Which of 11 films that contain potassium has a surface energy of 0.589 J/m², within 0.040 J/m²? The surface energy is calculated for one candidate at a time, with SevenNet-0 in SevenNet. From earlier calculations, we already have the mean nearest-neighbour distance for each candidate:

| candidate | crystal structure | film | mean nearest-neighbour distance (Å) |
|---|---|---|---|
| K2O(0001) | P-3 | 9.1 Å | 2.6497 |
| KMnP(100) | P4/nmm | 9.5 Å | 2.5599 |
| KMnS2(001) | C2/c | 9.7 Å | 2.3922 |
| KLaC2O6(100) | Pmn2_1 | 7.7 Å | 1.5331 |
| KLaTiO4(100) | P4/nmm | 7.6 Å | 2.1076 |
| KAlMo2O8(10-10) | P-3m1 | 4.9 Å | 1.8363 |
| KCo2SbAs(100) | I4mm | 3.8 Å | 2.4850 |
| KNaSe(110) | half-Heusler | 12.9 Å | 3.0579 |
| KCaCO3F(11-20) | P-6m2 | 12.9 Å | 1.7844 |
| K2MgCl4(100) | I4/mmm | 4.9 Å | 2.6678 |
| KBiS2(110) | P4/mmm | 14.8 Å | 2.8201 |

Earlier results for films that contain potassium show a trend. Those with a larger mean nearest-neighbour distance mostly have a lower surface energy. This guides the choice.

Candidate one is KCo2SbAs(100). Its calculated surface energy is 0.790 J/m².

That is too high. So a crystal with a larger mean nearest-neighbour distance comes next: K2MgCl4(100), whose mean nearest-neighbour distance is 2.6678 Å. It gives 0.133 J/m².

By a straight line through the last two points, the target needs a mean nearest-neighbour distance near 2.5409 Å. KMnP(100) is closest, at 2.5599 Å, and gives 0.578 J/m².

This is within the tolerance. It is the crystal we were looking for.